## Finding the biaxial strain in the (111) plane that gives CsPbBr3 (cubic perovskite) the wanted in-plane stress

For CsPbBr3 (cubic perovskite), we search for the biaxial strain in the (111) plane that gives an in-plane stress of -0.18 GPa within 0.04 GPa, calculating each setting with PBE in ABINIT 10.8.3. Keep in mind that calculations are available only at -2, -1, +1 and +2 %, so the answer has to be one of these settings.

The calculation at -2 % comes out at -0.39 GPa. So far the result is too low. Recall that more stretching needs more tensile stress. Following that, we try +1 % next and obtain 0.19 GPa. From the last two runs, a linear estimate gives roughly -0.9 %. The closest available choice is -1 %, where we find -0.20 GPa. That is within the tolerance, which ends the search after three runs.